## Number of layers as a control on the minimum direct gap of PbO (P4/nmm)

Our target is a minimum direct gap of 2.064 eV for PbO (P4/nmm), within 0.040 eV. We vary the number of layers and calculate each setting with PBEsol in GPAW. Before these calculations, we relax the crystal structures with rev-vdW-DF2. We treat the settings as a discrete list: 1, 2, 3 and 5 layers. A run at any value outside this list is not possible.

The first run, at 5 layers, gives 1.789 eV.

Our first choice is the setting at one end of the range, and the result is too low. Only one side is left to search. We continue with 3 layers, which gives 1.883 eV.

We are moving toward the target, but too slowly. A run further on, at 2 layers, gives 2.051 eV.

After three runs, 2 layers gives 2.051 eV, which meets the target.